The pressure required for a chosen lattice parameter c in V2CO (R-3m)

In this exercise, the pressure is varied until the lattice parameter c of V2CO (R-3m) equals 14.4762 Å within 0.0050 Å. The values are calculated with PBEsol using VASP. Runs may be carried out at 0, 1.5, 3 and 6 GPa, and at no other settings.

The first run, at 0 GPa, gives 14.5851 Å. As the value found so far is too high and pressure usually shortens the lattice parameters, the search continues with 1.5 GPa. The result at this setting is 14.5557 Å. Drawing a straight line through the two most recent points, we expect the target at roughly 5.6 GPa. The closest setting we can use is 6 GPa. It gives 14.4767 Å. This agrees with the target within the tolerance, and the search concludes.